To find which of 14 crystals of four elements came to a longitudinal speed of sound of 3.60 km/s, within 0.10 km/s, candidates were calculated singly in UPET 0.3.1 with PET-OMAD-S. The volume per atom of each candidate, known from earlier calculations, was as follows.

```json
[
  {"candidate": "AlIn2As2N", "structure": "Cm", "volume per atom (Å³)": 21.347},
  {"candidate": "TaWMoAs3", "structure": "P3m1", "volume per atom (Å³)": 16.202},
  {"candidate": "Mg2Zn2CdS5", "structure": "I-4m2", "volume per atom (Å³)": 21.570},
  {"candidate": "Al2GaIn3N6", "structure": "P3m1", "volume per atom (Å³)": 13.095},
  {"candidate": "TaNb2CN2", "structure": "P-6m2", "volume per atom (Å³)": 10.866},
  {"candidate": "BaScGeH", "structure": "P-6m2", "volume per atom (Å³)": 22.107},
  {"candidate": "ZnGaInTe4", "structure": "I-4", "volume per atom (Å³)": 31.023},
  {"candidate": "HfTaNbC3", "structure": "Imm2", "volume per atom (Å³)": 11.337},
  {"candidate": "AlAgHg2Se4", "structure": "I-42m", "volume per atom (Å³)": 26.346},
  {"candidate": "Sn6Te2Se3S", "structure": "Pm", "volume per atom (Å³)": 27.331},
  {"candidate": "Lu2Au2GeSn", "structure": "P3m1", "volume per atom (Å³)": 20.840},
  {"candidate": "GaIn2AsN2", "structure": "Imm2", "volume per atom (Å³)": 17.511},
  {"candidate": "Lu3ScAu4Sn4", "structure": "P-43m", "volume per atom (Å³)": 23.256},
  {"candidate": "Ba2Mg4SbAs3", "structure": "Cm", "volume per atom (Å³)": 27.760}
]
```

For crystals of four elements, earlier results indicated that the longitudinal speed of sound was mostly lower where the volume per atom was larger. This rule guided the search.

The search began with Sn6Te2Se3S, which gave 3.49 km/s. The result was too low, so a crystal with a smaller volume per atom was taken next: AlAgHg2Se4, whose volume per atom is 26.346 Å³. It gave 3.35 km/s. For AlAgHg2Se4, the result departed from the target in spite of its volume per atom, so the rule of thumb did not fully hold. To raise the value, Lu3ScAu4Sn4 was calculated next, its volume per atom being 23.256 Å³ and thus smaller. The result was 3.63 km/s. The crystal therefore met the requirement, and the search stopped here.